Task: find the biaxial strain in the (0001) plane at which the band gap of BN (P6_3/mmc) reaches 4.940 eV, within 0.008 eV. Calculations with HSE06@PBE in GPAW 26.7.0 answer this. Geometries come from an earlier relaxation with rVV10. Only the following settings are available for runs: -1, -0.5, 0, +0.5 and +1 %.

A first calculation at 0 % yields 4.886 eV. The value is below target. To find the direction, the next run is at -1 %: 4.967 eV. A straight-line estimate gives about -0.67 %. The nearest setting, -0.5 %, yields 4.926 eV. Look at -1 % and -0.5 %. No other setting lies between them. The target of 4.940 eV falls between their results. But both results miss the tolerance. So the search ends with -0.5 % as the closest, at 4.926 eV. Drawing a straight line between the two results gives about -0.67 %.